## Finding the thickness of a film with (001) faces that gives BeAu (P2_13) a set mean nearest-neighbour distance

Search over thickness of a film with (001) faces for BeAu (P2_13): the mean nearest-neighbour distance should come to 2.361 Å within 0.004 Å. Calculations: PBEsol, the unnamed code. Calculations can be done at 4.7, 7, 9.3 and 11.6 Å only.

Initial setting 9.3 Å gives 2.381 Å. The value is above the target, and the direction is not yet known. Second run at 11.6 Å gives 2.397 Å. That went the wrong way. Trying 7 Å instead gives 2.364 Å. This is within the tolerance, so the search ends.